This search determines the biaxial strain in the (0001) plane that brings the density of GaSb (wurtzite) to 5.28 g/cm³ (tolerance 0.02 g/cm³). Each run is a PET-MAD-S 1.6+D3(BJ) calculation in UPET. Runs are available only at 0, +1.2, +2.4 and +3.6 %.

At +2.4 %, the starting point, the result is 5.38 g/cm³.

The current value is too high, and stretching a crystal usually lowers its density. This points to +3.6 % as the next setting. It gives 5.28 g/cm³.

The result matches the target of 5.28 g/cm³ within the tolerance, so the search stops after two runs.